This search looks for the pressure that brings the lattice parameter b of Si3GeC2 (C222) to 13.91 Å within 0.01 Å, using VASP with r2SCAN. The settings available for a run are 0, 3, 6 and 9 GPa, and nothing in between.

The first run, at 0 GPa, gives 14.16 Å. The current result is too high. It is known that pressure usually shortens the lattice parameters, so the search continues with 3 GPa. This gives 14.07 Å. From the last two runs, a linear estimate lands at about 8.3 GPa. The closest setting we have is 9 GPa. There the value is 13.91 Å. The result falls within the tolerance, which completes the search.

The runs described above are collected below in the order they were made.

```
pressure (GPa)  b (Å)
0               14.16
3               14.07
9               13.91
```